# Searching over strain along [0001] under uniaxial stress for a target mean nearest-neighbour distance in SnGeSiC (P3m1)

Here we search for one setting. What strain along [0001] under uniaxial stress brings the mean nearest-neighbour distance of SnGeSiC (P3m1) to 2.1113 Å? We accept any result within 0.0008 Å. The runs use VASP with PBEsol. Runs are possible at 0, +1.2, +2.4 and +3.6 %, and at no other setting.

The first run is at +1.2 %. It gives 2.1056 Å. So far the value is too low. Since stretching a crystal usually moves its atoms apart, the search moves to +2.4 %. That run gives 2.1113 Å. That is within the tolerance, so the search ends.